To find the biaxial strain in the (010) plane at which the band gap of Na6BrCl5 (Cmmm) comes to 5.62 eV (within 0.01 eV), I ran r2SCAN calculations in VASP 6.6.1. Before these runs, all structures were relaxed with PBE. Keep in mind that calculations could only be done for -1.5, -1, -0.5 and 0 %.

Starting at -1 %, the result is 5.66 eV. Since the value is too high and a single point gives no direction, I tried 0 % next, which gives 5.59 eV. The last two results, joined by a straight line, hit the target at roughly -0.43 %. So next is -0.5 %, giving 5.62 eV. That is within tolerance of the target, so the search stops here.